Target for this search: a formation energy of −1.7503 eV/atom for Y2PCl3 (P4/mmm), within 0.0200 eV/atom, set by choosing the share of Cl replaced by Br. The runs are done with PBEsol in SIESTA 5.4.2. For now, the runs are limited to the settings 0, 33.3, 66.7 and 100 %.

At 66.7 %, the first result is −1.8153 eV/atom. As the value is below the target and the direction is not yet known, a run at 0 % follows. The result is −1.9587 eV/atom.

From the last two runs, a straight line puts the target at about 97 %. Closest to that is 100 %, with a result of −1.7138 eV/atom. At this point the search stops with no setting inside the tolerance. For the neighbours 66.7 % and 100 % the results enclose −1.7503 eV/atom, and the nearer one is 100 %, with −1.7138 eV/atom. Drawing a straight line between the two results gives about 88 % for the target.